Which of the crystals that contain germanium reaches a target minimum direct gap

Using PBE+U in SIESTA 5.4.2, we calculate the minimum direct gap of 14 crystals that contain germanium one after another until one reaches 1.244 eV within 0.100 eV. For every candidate, the mean atomic mass is already known and appears in the following table.

```json
[
  {"candidate": "GeO2", "structure": "P3_121", "mean atomic mass (u)": 34.88},
  {"candidate": "MgGeO3", "structure": "R-3", "mean atomic mass (u)": 28.99},
  {"candidate": "Ti2GeO6", "structure": "C2", "mean atomic mass (u)": 29.37},
  {"candidate": "Ti2GeO6", "structure": "C222", "mean atomic mass (u)": 29.37},
  {"candidate": "ZnGeO3", "structure": "R-3", "mean atomic mass (u)": 37.20},
  {"candidate": "GeCO4", "structure": "F-43m", "mean atomic mass (u)": 24.77},
  {"candidate": "Ti2Ge3SnO9", "structure": "P4/mmm", "mean atomic mass (u)": 38.42},
  {"candidate": "HfGeO4", "structure": "Cmmm", "mean atomic mass (u)": 52.52},
  {"candidate": "ZrGe2S2O4", "structure": "P1", "mean atomic mass (u)": 40.51},
  {"candidate": "Si2GeO6", "structure": "C2", "mean atomic mass (u)": 24.98},
  {"candidate": "TiGeO4", "structure": "F-43m", "mean atomic mass (u)": 30.75},
  {"candidate": "Si2GeSnO8", "structure": "Immm", "mean atomic mass (u)": 31.29},
  {"candidate": "ZrGeO4", "structure": "Cmmm", "mean atomic mass (u)": 37.98},
  {"candidate": "SiGeO4", "structure": "F-43m", "mean atomic mass (u)": 27.45}
]
```

In earlier results for crystals that contain germanium, the minimum direct gap is mostly smaller where the mean atomic mass is higher. This guides which candidate we examine next.

1. Starting with Ti2Ge3SnO9, we find a minimum direct gap of 2.017 eV.
2. The value exceeds the target, and we choose ZrGe2S2O4, whose mean atomic mass is higher at 40.51 u. It gives 2.103 eV.
3. For ZrGe2S2O4, the value departs from the target instead of approaching it, so mean atomic mass only partly guides the choice. We proceed with further candidates. To bring the value down, we select HfGeO4, whose mean atomic mass of 52.52 u is higher, and obtain 1.210 eV.

This crystal therefore matches the target of 1.244 eV, and the search stops after three runs.